Which of 14 crystals of space group I-4m2 has a maximum zone-centre phonon frequency without LO shift of 156 cm⁻¹, within 20 cm⁻¹? The maximum zone-centre phonon frequency without LO shift is calculated with PBEsol in VASP, one candidate at a time. Earlier calculations give the bulk modulus of each candidate, listed below.

| candidate | bulk modulus (GPa) |
|---|---|
| AlGa2P3 | 85.58 |
| LaNbSi2O8 | 185.65 |
| Si5Sn | 81.38 |
| Ga2InB2As5 | 84.58 |
| Mg5TeSe4 | 45.36 |
| Be2Cd3Se4S | 63.34 |
| ZnCd2Te3 | 44.23 |
| Al2BSb2As | 71.64 |
| ZrGeO4 | 180.08 |
| MgZn2Se3 | 58.54 |
| GaIn2Sb2P | 52.13 |
| TaVO4 | 173.59 |
| Cd2HgSeS2 | 57.80 |
| CdHg2Te3 | 41.68 |

Within crystals of space group I-4m2, earlier results link a higher bulk modulus to a higher maximum zone-centre phonon frequency without LO shift in most cases. Candidates are chosen with this in mind.

1. For GaIn2Sb2P, the first candidate, the maximum zone-centre phonon frequency without LO shift comes out at 285 cm⁻¹.
2. That is too high, so a crystal with a lower bulk modulus comes next: CdHg2Te3, with a bulk modulus of 41.68 GPa. It gives 146 cm⁻¹.

With this result the crystal in question is found, after two runs.